This search looked for the pressure that gave ZnPt (P4/mmm) an elastic constant C13 of 181.0 GPa, within 2.0 GPa. The elastic constant C13 was calculated with PET-OMAD-S, using UPET. Because runs were possible at 0, 2.5, 5 and 7.5 GPa only, the search was restricted to this set of settings.

A first run was made at 7.5 GPa. It gave 192.4 GPa.

Since the first run had been at the end of the available settings and its value was too high, the remaining candidates all lay on one side. Running 2.5 GPa next gave 167.9 GPa.

From a straight line through the two most recent runs, the target lay at about 5.2 GPa. The next run was made at 5 GPa, the nearest available setting, and gave 180.0 GPa.

The result was within the tolerance, and the search ended here after three runs.